# The lattice parameter c of HC5SIO (P2_1/c) as a function of pressure

Calculations with rVV10 in the unnamed plane-wave code are used to find the pressure at which the lattice parameter c of HC5SIO (P2_1/c) comes to 19.8282 Å, to within 0.0800 Å. Calculations are available only at 0, 1.5, 3, 4.5 and 6 GPa.

The search begins at 0 GPa, where the result is 21.3268 Å. Because pressure usually shortens the lattice parameters, a value that is too high points to 1.5 GPa as the next setting. This run gives 20.6995 Å. The last two results, joined by a straight line, point to about 3.6 GPa. The nearest available setting is used, at 3 GPa, and gives 20.3170 Å. On a linear estimate from the last two points, the target would be met at about 4.9 GPa. A run at 4.5 GPa, the nearest setting available, gives 20.0266 Å. A linear estimate from the last two runs places the target at about 5.5 GPa. The run is made at 6 GPa, the nearest available setting, and gives 19.7802 Å. The result meets the target of 19.8282 Å within the tolerance, so the search stops after five runs.